**Looking through crystals of four elements for the right longitudinal speed of sound**

Which of these 14 crystals of four elements has a longitudinal speed of sound of 3.746 km/s, within 0.200 km/s? We calculate the longitudinal speed of sound one candidate at a time with PBEsol in VASP 6.6.1. The table below collects the volume per atom of each candidate, taken from earlier calculations.

| candidate | volume per atom (Å³) |
|---|---|
| In2BSb2As (I-4m2) | 26.434 |
| AlGaHgS4 (I-4) | 22.131 |
| YAlGaN3 (P2_1) | 12.723 |
| LaYNb2O8 (C2) | 12.804 |
| YScAl2N4 (C2/m) | 10.563 |
| CsSnI2Br (Imma) | 43.517 |
| ZnCd2Te2S (I-4m2) | 28.811 |
| YSc3InN5 (Imm2) | 12.110 |
| Li2CuPS4 (I-4) | 18.254 |
| SiGeSn2O8 (Pmmm) | 10.513 |
| Ti4Ni4Si3Ge (P-43m) | 14.133 |
| K2LaLuTe4 (C2/m) | 35.417 |
| Sr2NbSnO6 (P4/mmm) | 13.383 |
| NaZn2TlF6 (Pmm2) | 13.403 |

Previous calculations on crystals of four elements show a pattern: where the volume per atom is larger, the longitudinal speed of sound is mostly lower. This steers our choice.

We began with Ti4Ni4Si3Ge, whose longitudinal speed of sound comes out at 7.220 km/s.

The result is above the target, so the next pick has a larger volume per atom. That is K2LaLuTe4, with 35.417 Å³, and it gives 3.131 km/s.

Drawing a straight line through the two latest results, the target should sit at a volume per atom of roughly 32.216 Å³. Among those left, ZnCd2Te2S is nearest at 28.811 Å³. Its result is 3.653 km/s.

That matches the target of 3.746 km/s, so this crystal is our answer and the search is done.